At what share of Se replaced by S does the mean nearest-neighbour distance of Sc2Ge2Se5 (P-3m1) come to 2.599 Å, within 0.006 Å? Calculations with rev-vdW-DF2 in VASP answer this. The available settings are limited to 0, 40, 60, 80 and 100 %.

Starting at 0 %, the result is 2.720 Å. The value from the first run, made at one end of the range of settings, is too high. The remaining candidates all lie on one side of it. Taking 40 % next, we get 2.681 Å. Still short of the target, though closer. Going further, to 80 %, we obtain 2.629 Å. The last step went the right way but not far enough, so we go on to 100 %. It gives 2.598 Å. The result falls within the tolerance, so the search is finished after four runs.

The following table gathers every run described so far, listed in the order they were made.

```
share replaced (%)  mean nearest-neighbour distance (Å)
0                                                 2.720
40                                                2.681
80                                                2.629
100                                               2.598
```